Which pressure gives the target lattice parameter c in IrO2 (rutile)

Runs in the unnamed code with r2SCAN are used to find the pressure at which the lattice parameter c of IrO2 (rutile) comes to 3.1574 Å, to within 0.0005 Å. Runs are possible only at 0, 1.5, 3 and 6 GPa.

The first run, at 0 GPa, gives 3.1618 Å. So far the result is too high. It is known that pressure usually shortens the lattice parameters. The search therefore moves to 3 GPa, which gives 3.1564 Å. With the target between the results at 0 GPa and 3 GPa, the run at 1.5 GPa comes next and gives 3.1591 Å. No available setting reaches 3.1574 Å within the tolerance. The target sits between the neighbouring settings 1.5 GPa and 3 GPa, and a straight line between their results meets it at about 2.4 GPa. The nearer of the two is 3 GPa, which gives 3.1564 Å.